Locating a chosen formation energy among crystals that contain titanium

This section searches 10 crystals that contain titanium for a crystal with a formation energy of −1.913 eV/atom, to within 0.040 eV/atom. Each candidate in turn is calculated in GPAW with PBE+D3(BJ).

For every candidate the mean nearest-neighbour distance is already known from earlier calculations. The table below collects these values.

```
candidate   structure  mean nearest-neighbour distance (Å)
TiPtS4           P2/m                               2.4088
HfTiBr5Cl3         P1                               2.4167
ZrHf2TiTe8       P2/m                               2.8281
TiSnTe2S2          Pm                               2.5683
Ti2VMoS8         P3m1                               2.3979
TiPbI3Cl3          P3                               2.5916
TiMoTe3S         P3m1                               2.6232
TiCdCl2O2        Pmm2                               2.1602
Ti2NbMoS8        P3m1                               2.4274
TiTeSe          P-6m2                               2.6661
```

Within crystals that contain titanium, earlier results show the formation energy mostly rising as the mean nearest-neighbour distance does, so that a larger mean nearest-neighbour distance points to a higher formation energy. This guides the selection. For TiSnTe2S2, the first candidate, the calculation gives −0.651 eV/atom. Being too high, the value points to a smaller mean nearest-neighbour distance. Accordingly, TiCdCl2O2 (2.1602 Å) is calculated next, giving −1.894 eV/atom. The crystal sought is therefore this one, found within the tolerance of the target after two runs.